We want the in-plane stress of MgTiO3 (R-3) to be 8.048 GPa, within 0.800 GPa. The question is which biaxial strain in the (0001) plane gives this. Calculations with PET-OMAD-S in UPET 0.3.1 answer it. Only the following settings can be computed: -2, -1, +1 and +2 %.

We start at -1 %. The result is -4.041 GPa. We have a value that is too low. It is known that more stretching needs more tensile stress. This points to +2 % as the next setting. That run gives 7.542 GPa. This value is close enough to the target of 8.048 GPa. The search stops here.